Crystals that contain titanium screened by density

The question is which of 12 crystals that contain titanium reaches a density of 1.76 g/cm³ to within 0.20 g/cm³. Candidates are calculated one after another with rVV10 in the unnamed code.

The candidates with their known mean atomic mass are as follows.

| candidate | structure | mean atomic mass (u) |
|---|---|---|
| Ti3GeSnC3 | P3m1 | 46.37 |
| TiFeTe4 | P2/m | 102.35 |
| TiO2 | Fd-3m | 26.62 |
| TiS5 | Cmcm | 34.69 |
| Ti2PbBiO6 | R3 | 60.79 |
| Ba3ZrTi2O9 | Cmm2 | 49.53 |
| TiGeO3 | R-3 | 33.70 |
| Ti2CrSe2S4 | P3m1 | 48.21 |
| Ba2TiSnO6 | P4/mmm | 53.72 |
| Ti2Pb2Te5 | P-3m1 | 127.57 |
| Ca2TiRuO6 | P4/mmm | 32.51 |
| Sr2TiSnO6 | P4/mmm | 43.78 |

Earlier work on crystals that contain titanium shows that a higher mean atomic mass is mostly found together with a higher density, and this is used to direct the search. Sr2TiSnO6 is calculated first, giving a density of 5.54 g/cm³. Since the value lies above the target, TiO2 is chosen for its lower mean atomic mass of 26.62 u. Its result is 1.78 g/cm³. This crystal meets the target of 1.76 g/cm³, which concludes the search after two runs.